The aim of this search is to identify, among 13 crystals of three elements, one whose effective electron mass equals 1.4 mₑ to within 0.1 mₑ. Each candidate was calculated individually with GPAW at the rSCAN level. The structures employed here were taken from earlier relaxations performed with r2SCAN. The table below gives the minimum direct gap of each candidate, taken from earlier calculations.

| candidate | minimum direct gap (eV) |
|---|---|
| Ge3Sn3N8 (P-6) | 1.170 |
| Ba3WO6 (R-3) | 3.387 |
| KSnAs (P6_3mc) | 0.662 |
| YGa5N6 (P-3m1) | 1.302 |
| Sr3WO6 (R-3) | 3.642 |
| Ga5As3P2 (Imm2) | 1.441 |
| Cs3AuSe (P6_3/mmc) | 2.088 |
| Ag3SBr (R3) | 1.304 |
| Ag3AsO3 (R3c) | 2.354 |
| SnPbO3 (P4mm) | 2.928 |
| In5As3P2 (Imm2) | 0.347 |
| HfPbO3 (P4mm) | 3.035 |
| Ca3WO6 (R-3) | 3.756 |

Previous results for crystals of three elements show a general tendency for the effective electron mass to be larger when the minimum direct gap is larger, and candidates were chosen with this in mind.

We began with Ge3Sn3N8, obtaining an effective electron mass of 0.2 mₑ.

Since the result is too low, a candidate with a larger minimum direct gap was selected, namely Ca3WO6 (3.756 eV), which gives 1.7 mₑ.

A straight line through the last two results puts the target at a minimum direct gap of about 3.239 eV. Of the remaining candidates, Ba3WO6 comes closest (3.387 eV), and it gives 1.0 mₑ.

The last two results, connected by a straight line, point to a minimum direct gap of around 3.598 eV. Of those remaining, Sr3WO6 lies nearest at 3.642 eV and yields 1.4 mₑ.

The search thus ends with this crystal, whose value agrees with the target of 1.4 mₑ within the tolerance.